### Looking for the right formation energy among crystals of three elements

We are looking for a crystal with a formation energy of −0.9518 eV/atom, within 0.0400 eV/atom, among 12 crystals of three elements. The formation energy of each candidate is calculated with PBE+D3(BJ) in VASP, one by one. The mean atomic mass of every candidate is already known:

```
candidate  structure  mean atomic mass (u)
In2TeSe           Cm                109.05
HfVTe4          P2/m                123.31
Mo2SeS3        P-3m1                 61.18
NbSbCl8         C2/m                 49.83
Nb3Te4Se2       P3m1                105.23
NbSbI           P3m1                113.86
Hf3Se2S4          Cm                 91.29
OsI2F2          Cmmm                 96.41
ReMoS4            Cm                 68.40
MoAsF            R3m                 63.29
CdSn5O6         Pmm2                 66.83
Re4Te5Se3         Pm                134.98
```

Earlier results for crystals of three elements offer a useful guide: those with a higher mean atomic mass mostly have a higher formation energy as well.

The search begins with HfVTe4, giving −0.5307 eV/atom. The value lies above the target. A crystal with a lower mean atomic mass should help, so OsI2F2 (96.41 u) is next, giving −0.9338 eV/atom. This is the crystal we were looking for.